I looked for a crystal with a maximum gap near the Fermi level of 0.415 eV, within 0.080 eV, among 11 point defects in crystals that contain zinc, working through them one at a time with r2SCAN in the unnamed plane-wave code. The table below lists the distance to the site's neighbours of each candidate, taken from earlier calculations.

| candidate | crystal structure | defect | mean distance to neighbours (Å) |
|---|---|---|---|
| ZnSnP2 | I-42d | B-doped, cell of 40 atoms | 2.06 |
| Mg2Zn5O7 | R3m | Y-doped, cell of 42 atoms | 2.14 |
| MgZnSi2O6 | R3 | In-doped, cell of 40 atoms | 2.09 |
| Mg2ZnO3 | P-3m1 | Cd-doped, cell of 36 atoms | 2.22 |
| InGaZnO4 | R3m | Si-doped, cell of 28 atoms | 1.76 |
| ZnWO4 | P2/c | As-doped, cell of 24 atoms | 2.36 |
| ZnAg2GeSe4 | I-4 | Ga-doped, cell of 40 atoms | 2.41 |
| ZnSnAs2 | I-42d | Ga-doped, cell of 32 atoms | 2.47 |
| ZnAg2GeTe4 | I-4 | V-doped, cell of 32 atoms | 2.59 |
| Zn3CdO4 | Pm | Sn-doped, −1.5% biaxial strain in the (001) plane, cell of 32 atoms | 2.09 |
| Zn3Cd3TeSe5 | P3m1 | I-doped, cell of 36 atoms | 2.98 |

In earlier results for point defects in crystals that contain zinc, the ones with a larger distance to the site's neighbours mostly have a smaller maximum gap near the Fermi level, so I picked candidates with that in mind.

The search began with Y-doped Mg2Zn5O7, at 1.083 eV. This was too high, which called for a larger distance to the site's neighbours. I chose As-doped ZnWO4 at 2.36 Å, and the result was 1.133 eV. The rule of thumb failed for As-doped ZnWO4, whose result lay further from the target, so the distance to the site's neighbours alone does not settle it. The search continued from that point. Being too high, the result pointed to a crystal with a larger distance to the site's neighbours. That was V-doped ZnAg2GeTe4, at 2.59 Å, with a result of 0.461 eV. That makes this crystal the one being looked for, and the search stops here.